Locating the pressure at which BaSrCoNiO5 (Pmmm) reaches a target change in volume per atom

Calculations with PBE in Quantum ESPRESSO 7.5 determine the pressure at which BaSrCoNiO5 (Pmmm) has a change in volume per atom of -5.19 %, to within 0.30 %. Runs are available only at 2, 4, 6 and 8 GPa.

Starting at 6 GPa, the calculation gives -4.54 %. The result exceeds the target, but one point does not fix the direction. Second run at 8 GPa: -5.82 %. Result: no suitable setting. The target, -5.19 %, is bracketed by 6 GPa and 8 GPa, which are adjacent among the available settings. Neither is within tolerance. The nearest value, -5.82 %, comes from 8 GPa. Interpolating linearly gives about 7.0 GPa.